We're looking among 14 elemental crystals for one with a density of states near the Fermi level of 1.571 states/eV per atom, give or take 0.050 states/eV per atom. Each candidate is calculated with PBE+D3 in CP2K, one after the other.

So before starting, here is the mean nearest-neighbour distance of each candidate, as found in earlier calculations.

```
candidate  structure  mean nearest-neighbour distance (Å)
Ca               bcc                               3.8583
Ga               fcc                               2.9691
Mg              R-3m                               3.1691
As              R-3m                               2.7207
Cd              R-3m                               2.9953
Lu               hcp                               3.3401
Sn            I4/mmm                               3.3493
Ga              Cmce                               2.4990
In              Cmce                               2.8926
Cu               fcc                               2.5308
Mg               bcc                               3.1026
Zn              R-3m                               2.6155
Al               fcc                               2.8308
Ga               bcc                               2.8995
```

So for elemental crystals, the earlier results suggest a rule: when the mean nearest-neighbour distance is larger, the density of states near the Fermi level is mostly higher too. We use that to pick candidates. First we calculate Cu. The result is 0.298 states/eV per atom. Too low. We go to a larger mean nearest-neighbour distance and take Sn, whose mean nearest-neighbour distance is 3.3493 Å. That gives 0.524 states/eV per atom. The result is below the target, so we pick a crystal with a larger mean nearest-neighbour distance, namely Ca at 3.8583 Å, and get 1.540 states/eV per atom. That's close enough to 1.571 states/eV per atom: Ca comes out at 1.540 states/eV per atom, and we needed three runs.